CsCdCl3 (cubic perovskite): determination of the share of Cl replaced by Br required for a specified band gap

We require the share of Cl replaced by Br that brings the band gap of CsCdCl3 (cubic perovskite) to 2.40 eV (tolerance 0.06 eV). Runs were made with GPAW 26.7.0 at the HSE06@PBE level. Relaxed structures from r2SCAN served as the starting point for these calculations. Runs are limited to 0, 33.3, 66.7, 83.3 and 100 %, and no intermediate settings are available.

At 83.3 % the result is 1.88 eV.

The result falls short of the target, but one run cannot show the trend. A second run at 66.7 % gives 2.01 eV.

That was in the right direction but short of the target. Going further, to 33.3 %, gives 2.41 eV.

The value falls within tolerance, which concludes the search after three runs.

Interpolated between runs, the setting for exactly 2.40 eV is approximately 34.1 %.